The aim is to find which of 15 crystals of space group P-4m2 has a volume per atom of 9.888 Å³, within 0.600 Å³. The volume per atom is calculated for one candidate at a time with SevenNet-l3i5 in SevenNet.

For every candidate, the mean atomic mass is known beforehand, as shown below.

| candidate | mean atomic mass (u) |
|---|---|
| La2O3 | 65.16 |
| In2SbP | 95.59 |
| Ge3Sn | 84.15 |
| ZrHf2GeO8 | 54.07 |
| Co3Ni3Ru2 | 69.38 |
| Al2SbAs | 62.66 |
| Ti3NbCo8 | 59.00 |
| Na4InBH8Cl2O8 | 17.69 |
| Gd2O3 | 72.50 |
| TaAlO4 | 45.32 |
| Ga4BiN3 | 66.24 |
| Hf3SnO8 | 65.18 |
| GeSn2C | 80.52 |
| LuNbO4 | 55.31 |
| DyLuPt2Bi2 | 190.93 |

For crystals of space group P-4m2, earlier results show that a higher mean atomic mass mostly goes with a larger volume per atom, and the choice of candidates followed this trend. The first candidate is LuNbO4, and its volume per atom comes out as 11.313 Å³. This is too high, so a crystal with a lower mean atomic mass is next: TaAlO4, whose mean atomic mass is 45.32 u. It gives 10.061 Å³. The result for TaAlO4, 10.061 Å³, is close enough to 9.888 Å³, and the search ends here.